Choosing among crystals of three elements by their volumes per atom

We search 12 crystals of three elements for a volume per atom of 16.70 Å³, allowing 0.80 Å³. The candidates are calculated one after another with PET-MAD-S 1.6, using UPET 0.3.1.

The mean atomic mass of every candidate is already known and is listed below.

```
candidate  structure  mean atomic mass (u)
AgSiF6           P-1                 31.24
Y2AlN3         P-3m1                 41.14
Al4AsN3          R3m                 28.11
Li3SbTe4        Cmmm                 81.62
Li2Ag3Au3      P-6m2                116.05
LuRu3Si2      P6/mmm                 89.06
SnPb4Te5        R-3m                158.55
Ta4MoC5         R-3m                 87.98
TiPt3Si4          Pm                 93.18
Al2Ga3As5       Imm2                 63.77
SiSnPb            Cm                118.00
Al5Sb3P2         R3m                 56.21
```

Among crystals of three elements, a higher mean atomic mass mostly goes with a larger volume per atom, according to earlier results. We use this to choose the next candidate.

The first candidate is Ta4MoC5, with a volume per atom of 10.95 Å³.

The value falls short of the target, which points to a crystal with a higher mean atomic mass. Li2Ag3Au3 has 116.05 u, and its calculation gives 16.50 Å³.

This crystal meets the target of 16.70 Å³ within the tolerance, so it is the one we wanted.